### Selecting from crystals that contain vanadium by band gap on the k-point mesh

Which of 11 crystals that contain vanadium has a band gap on the k-point mesh of 1.0 eV, within 0.1 eV? The band gap on the k-point mesh is calculated with PBE+U in VASP, one candidate at a time. Gaps under 0.1 eV are given as zero.

Earlier calculations give the volume per atom of each candidate:

```
candidate   structure  volume per atom (Å³)
Cs2VF5           Cmcm                  22.1
Sr5V4NiO14         P1                  14.0
NaVAlO4          Imma                  11.0
Sr4V3TlO12     I4/mmm                  12.9
V3MnHgO10        C2/m                  14.0
V4B6O15            R3                  11.7
Ca2VPdO5          P-1                  12.2
Ba4VFeO8         Cmmm                  15.5
V2NiPtO6         Pbam                  11.0
KV3Cr4O12         R-3                  10.6
TiV4Pb5O15       Cmm2                  14.4
```

In earlier results for crystals that contain vanadium, volume per atom and band gap on the k-point mesh mostly rise together, a larger volume per atom coming with a larger band gap on the k-point mesh. The next candidate is chosen accordingly.

The search starts with KV3Cr4O12: 0.0 eV. The value is too low, so Sr5V4NiO14 is tried next for its larger volume per atom of 14.0 Å³. It gives 1.0 eV. This crystal is the one looked for, found after two runs.